**Searching crystals that contain tungsten for a target formation energy**

The question is which of 14 crystals that contain tungsten reaches a formation energy of -0.9059 eV/atom, within 0.0300 eV/atom. I compute the candidates one by one with MACE-MPA-0 in MACE 0.3.16. For each candidate, the mean nearest-neighbour distance is available from earlier calculations:

<table>
<tr><th>candidate</th><th>structure</th><th>mean nearest-neighbour distance (Å)</th></tr>
<tr><td>Ta2WSi4Ge</td><td>Pmm2</td><td>2.590</td></tr>
<tr><td>Zr2WMoSi8</td><td>C222</td><td>2.597</td></tr>
<tr><td>NbW2Mo2</td><td>Fmmm</td><td>2.732</td></tr>
<tr><td>CoCuW6</td><td>Pm-3</td><td>2.499</td></tr>
<tr><td>WMo2</td><td>Fmmm</td><td>2.732</td></tr>
<tr><td>YTaW4</td><td>F-43m</td><td>2.861</td></tr>
<tr><td>TiTaWN3</td><td>P-62m</td><td>2.047</td></tr>
<tr><td>Ti3WSi2Ge2</td><td>Pmmm</td><td>2.587</td></tr>
<tr><td>WMoN2</td><td>Pmm2</td><td>2.162</td></tr>
<tr><td>NbW2Mo3</td><td>Amm2</td><td>2.733</td></tr>
<tr><td>Ti2WC3</td><td>I4/mmm</td><td>2.162</td></tr>
<tr><td>WMoSb2</td><td>P-6m2</td><td>2.718</td></tr>
<tr><td>CoWP</td><td>Pnma</td><td>2.268</td></tr>
<tr><td>TaNbRu3W</td><td>P4mm</td><td>2.700</td></tr>
</table>

For crystals that contain tungsten, a larger mean nearest-neighbour distance has mostly gone with a higher formation energy in earlier results, and this guided my choice.

The first candidate is Ti3WSi2Ge2, with a formation energy of -0.2821 eV/atom. The result is too high. I move to a smaller mean nearest-neighbour distance and try WMoN2 (2.162 Å), which gives -0.3290 eV/atom. That is too high, so I take a crystal with a smaller mean nearest-neighbour distance next: TiTaWN3, with 2.047 Å. It gives -0.8994 eV/atom. It matches the target of -0.9059 eV/atom, so the search ends with this crystal.